Goal: among 14 crystals of space group I4/mmm, find one with a minimum direct gap of 1.80 eV (tolerance 0.20 eV). Each candidate is calculated separately in VASP at the PBEsol level.

Earlier calculations give the formation energy of each candidate:

\begin{tabular}{lr}
\hline
candidate & formation energy (eV/atom) \\
\hline
LiCuO & -1.2275 \\
SrCa2F6 & -3.9531 \\
Th2SeN2 & -1.9800 \\
Al3InN4 & -0.8300 \\
Zr2TiO6 & -3.2841 \\
RbCuO & -0.9758 \\
Cs3I2Br & -1.7578 \\
Ag5Cl4F & -0.4769 \\
Na2MgF4 & -3.0566 \\
Ba3In2O5F2 & -2.5586 \\
Y2GaN3 & -1.1741 \\
K5Sr2As3 & -0.5727 \\
Ag3IBr2 & -0.3521 \\
Pb5Te4S & -0.3758 \\
\hline
\end{tabular}

Earlier results for crystals of space group I4/mmm show that those with a higher formation energy mostly have a smaller minimum direct gap. This guides the choice.

First candidate: Y2GaN3, with a minimum direct gap of 0.69 eV. The result is below target. Next comes Cs3I2Br, whose formation energy is lower at −1.7578 eV/atom, and it gives 3.86 eV. A straight line through the last two results puts the target at a formation energy of about −1.3785 eV/atom. Nearest among those left is LiCuO (−1.2275 eV/atom), which gives 1.76 eV. This crystal fits the target, and the search ends after three runs.